**Determination of the strain along [010] under uniaxial stress at which ZnCo3F8 (P2/m) attains a specified volume per atom**

The question considered is which strain along [010] under uniaxial stress brings the volume per atom of ZnCo3F8 (P2/m) to 12.09 Å³, with a tolerance of 0.01 Å³. It is answered by PET-OMat-S calculations in UPET 0.3.1. The search is restricted to the computed settings, namely -3, -1.5, 0, +1.5 and +3 %.

Starting at 0 %, the value obtained is 12.13 Å³.

As stretching a crystal usually gives it more volume, and the value obtained so far was too high, the search continued with -1.5 %. The result was 12.09 Å³. This value lies within the tolerance of the target, and the search stops after two runs.